Among 13 zinc vacancies, one with a defect formation energy within 0.100 eV of 4.641 eV is sought. Calculations are performed with PBE in VASP for a single candidate at a time. The candidates and their outward shift of the neighbours, as known from earlier calculations, are given in the table below.

```
candidate   crystal structure                                                                                       defect  mean outward shift of neighbours (Å)
MgZn3HgS5                 R3m                                                   Zn vacancy (site 2 of 3), cell of 29 atoms                                  0.07
KZnP                 P6_3/mmc                         Zn vacancy, −1% biaxial strain in the (0001) plane, cell of 23 atoms                                  0.02
Mg5Zn2O7                 C2/m                                                                 Zn vacancy, cell of 27 atoms                                  0.12
ZnCd2TeSeS               Pmm2                                          Zn vacancy (next to 2 S and 2 Te), cell of 23 atoms                                 -0.08
Zn4CdO5                   R3m                                                   Zn vacancy (site 3 of 4), cell of 29 atoms                                  0.27
ZnSiH6                   Imma                                                                 Zn vacancy, cell of 31 atoms                                  0.14
ZnBeO2                  I-42d                                                                 Zn vacancy, cell of 31 atoms                                  0.18
Zn2SeS                   P3m1  Zn vacancy (next to 1 S and 3 Se), −3% biaxial strain in the (0001) plane, cell of 35 atoms                                 -0.19
Na2ZnS2                  Ibam                                                                 Zn vacancy, cell of 29 atoms                                  0.18
ZnCd2Se2S                Imm2                                                                 Zn vacancy, cell of 29 atoms                                 -0.01
ZnO                  wurtzite                                                                 Zn vacancy, cell of 35 atoms                                  0.22
Mg3Zn4O7                  R3m                                                   Zn vacancy (site 2 of 4), cell of 41 atoms                                  0.25
ZnSe                    I-4m2                          Zn vacancy, −1% biaxial strain in the (001) plane, cell of 31 atoms                                 -0.13
```

Since earlier results for zinc vacancies show a higher defect formation energy mostly where the outward shift of the neighbours is larger, the candidates are chosen with this in view.

For the Zn vacancy in MgZn3HgS5, the first candidate, the defect formation energy comes out as 4.118 eV. The value is below the target. A larger outward shift of the neighbours is therefore sought, and the Zn vacancy in ZnSiH6 (0.14 Å) is calculated next, giving 2.733 eV. With the Zn vacancy in ZnSiH6, the result moves in the opposite direction to that suggested by the rule of thumb. The outward shift of the neighbours is clearly not all that counts, and the search continues with the remaining candidates. Since the result is too low, the search moves to a larger outward shift of the neighbours. The candidate the Zn vacancy in Mg3Zn4O7, whose outward shift of the neighbours is 0.25 Å, gives 5.409 eV. Drawing a straight line through the two most recent results, one expects the target at an outward shift of the neighbours of roughly 0.22 Å. Among those left, the Zn vacancy in ZnO (0.22 Å) is nearest, and its result is 5.239 eV. The value is above the target. A smaller outward shift of the neighbours is therefore sought, and the Zn vacancy in ZnBeO2 (0.18 Å) is calculated next, giving 4.673 eV. The search among the crystals is therefore complete, with this crystal meeting the target of 4.641 eV.